Calculations with revPBE in SIESTA are made one candidate at a time, to find which of 8 crystals that contain nitrogen has a density of states at the Fermi level of 0.178 states/eV per atom, within 0.010 states/eV per atom. The structures themselves come from an earlier relaxation with PBE. For every candidate, the mean atomic mass is known in advance, as follows.

| candidate | structure | mean atomic mass (u) |
|---|---|---|
| HfVN2 | P-3m1 | 64.36 |
| AlGaAsN | Pmm2 | 46.41 |
| AlGaSbN | Pmm2 | 58.12 |
| HfTiN2 | P-3m1 | 63.59 |
| HfMoN2 | P-3m1 | 75.61 |
| AlGaPN | Pmm2 | 35.42 |
| HfWN2 | P-3m1 | 97.59 |
| HfRuN2 | P-3m1 | 76.89 |

Previous results offer a hint for crystals that contain nitrogen: where the mean atomic mass is higher, the density of states at the Fermi level is mostly higher too.

1. To begin, HfRuN2 is calculated. Its density of states at the Fermi level is 0.704 states/eV per atom.
2. Above the target, then. Next in line is AlGaPN, chosen for its lower mean atomic mass of 35.42 u, and it gives 0.024 states/eV per atom.
3. Going by a straight line through the last two results, the target should sit at a mean atomic mass of about 44.81 u. Next comes AlGaAsN (46.41 u), giving 0.171 states/eV per atom.

This crystal fits, and the search ends here.